## Matching a wanted Debye temperature across crystals that contain fluorine

Sought among 13 crystals that contain fluorine: a Debye temperature of 255 K, within 9 K. Candidates are calculated one at a time with SevenNet-l3i5+D3(BJ) in SevenNet. Mean atomic mass, already known, for each candidate:

```
candidate,structure,mean atomic mass (u)
LiCd5O3F5,R3m,50.9
BaSr3Cl4F4,I4mm,51.5
Na3ZrF8,Cmcm,26.0
BaSrCl2F2,Imma,55.6
Li2SbOF5,P3_1,27.4
Ba3SrCl4F4,I4mm,59.8
MgZn3F8,Immm,31.0
Li2TaOF5,P3_1,34.0
BaHgAsF,P4/nmm,108.0
Na2InH4O4F,P4/nmm,20.7
Na5Cl4F,I4/mmm,27.6
MgZnF4,I4_1md,27.6
Mg3ZnF8,Immm,24.2
```

Among crystals that contain fluorine, those with a higher mean atomic mass have mostly had a lower Debye temperature in earlier results, which guides the search.

The first candidate, Na5Cl4F, gives 289 K. The result is too high, which points to a higher mean atomic mass. The next candidate is therefore MgZn3F8, with a mean atomic mass of 31.0 u, and it gives 420 K. The result for MgZn3F8 runs against the rule of thumb, showing that more than mean atomic mass matters. The search continues. Since the result is too high, we choose Ba3SrCl4F4, whose mean atomic mass of 59.8 u is higher. The calculation gives 239 K. A straight line through the last two results gives a mean atomic mass of about 57.3 u. The nearest candidate left, BaSrCl2F2 with 55.6 u, gives 254 K. Close enough to 255 K, so this is the crystal sought.